Which of 11 crystals of space group P6_3/mmc has a volume per atom of 13.346 Å³, within 0.500 Å³? To answer this, the volume per atom is calculated for one candidate at a time with LDA in SIESTA.

Known values of the mean atomic mass for all candidates appear in the table below.

```
candidate	mean atomic mass (u)
SrRhAs	88.5
PdIrGe	123.8
WSe2	113.9
InS	73.4
NbC	52.5
BN	12.4
MgCN2	16.1
SrPtAs	119.2
Ni2SbTe2	98.9
LiYO2	32.0
NiSi	43.4
```

Guided by earlier results for crystals of space group P6_3/mmc, in which a higher mean atomic mass mostly came with a larger volume per atom, the search picks its candidates accordingly.

Calculation begins with MgCN2, which gives 10.577 Å³. A higher mean atomic mass is needed after this low result, and NiSi, at 43.4 u, is calculated next, giving 14.721 Å³. A linear estimate puts the target at a mean atomic mass of about 34.3 u. Of the remaining crystals, LiYO2 is nearest, at 32.0 u, and it yields 14.544 Å³. The search ended without a match. Based on the results gathered and the rule that guided the search, the wanted crystal was expected to have a mean atomic mass between 16.1 u and 32.0 u, yet none of the untried candidates fell within that range. The closest result was that of LiYO2, at 14.544 Å³.